Finding the share of Cd replaced by Ga that gives NaCd3 (Fm-3m) a chosen lattice parameter a

Which share of Cd replaced by Ga gives NaCd3 (Fm-3m) a lattice parameter a of 6.97 Å, within 0.02 Å? To find out, we calculate the lattice parameter a with PBE in GPAW 26.7.0 at several settings. The choice is restricted to 0, 33.3, 66.7 and 100 %, since these are the only settings at which a run can be made.

The first run, at 100 %, gives 6.85 Å. Starting at an end of the range gave a value that was too low. That leaves a single direction to search in, and the next choice is 66.7 %. It yields 6.98 Å. The search is finished, since this value is close enough to 6.97 Å. It took two runs. For exactly 6.97 Å, interpolation between the runs suggests a setting of about 69.3 %.